Pressure as a route to a target lattice parameter a in CdAs2 (I4_122)

The aim is to find the pressure at which CdAs2 (I4_122) has a lattice parameter a of 7.6524 Å, within 0.0200 Å. Each run is a PET-OMAD-S calculation in UPET. A run can be set up at 0, 1.5, 3 and 4.5 GPa, but not at any other setting.

The search starts at 0 GPa. The result is 7.9884 Å. The current result is too high, and pressure usually shortens the lattice parameters. The search therefore continues with 3 GPa, which gives 7.7514 Å. A straight line through the last two runs reaches the target at about 4.3 GPa. The nearest available setting is 4.5 GPa, which gives 7.6565 Å. This result is close enough to the target, so no further run is needed.